### Adjusting pressure to reach a chosen mean nearest-neighbour distance in Sb (Pm-3m)

For Sb (Pm-3m), I searched for the pressure that brings the mean nearest-neighbour distance to 3.045 Å ± 0.004 Å. All runs used PBEsol in VASP. In this setup, runs are possible only at 0, 1.5, 3, 4.5 and 6 GPa.

I started at 0 GPa and obtained 3.068 Å. The last value was too high. Because pressure usually brings the atoms closer together, I chose 3 GPa for the next run, and it gave 3.020 Å. A straight line through the last two runs reaches the target at about 1.4 GPa. The nearest available setting is 1.5 GPa, which gave 3.043 Å. The result lies within the tolerance of the target, so no further runs are needed.